## Search over pressure for the wanted lattice parameter a of Ga3InSe2S2 (P3m1)

For Ga3InSe2S2 (P3m1), we are looking for the pressure that gives a lattice parameter a of 3.7424 Å within 0.0080 Å. Each run is a SevenNet-0+D3(BJ) calculation in SevenNet 0.13.0. The available settings are 0, 1.5, 3 and 4.5 GPa, and nothing in between can be run.

Starting from 4.5 GPa, we get 3.6553 Å. Our current value is too low, and pressure usually shortens the lattice parameters. That tells us which side to search, so the next setting was 3 GPa, giving 3.6846 Å. The linear estimate from the two most recent runs is about 0.0 GPa, so we went to the nearest available setting, 0 GPa. That gives 3.7561 Å. The target sits between the values at 0 GPa and 3 GPa. A run at 1.5 GPa, between those two, gives 3.7179 Å. We have run out of settings to try. 0 GPa and 1.5 GPa sit next to each other and their results straddle 3.7424 Å, but neither is close enough. The better of the two is 0 GPa, giving 3.7561 Å. A linear estimate places the target near 0.5 GPa.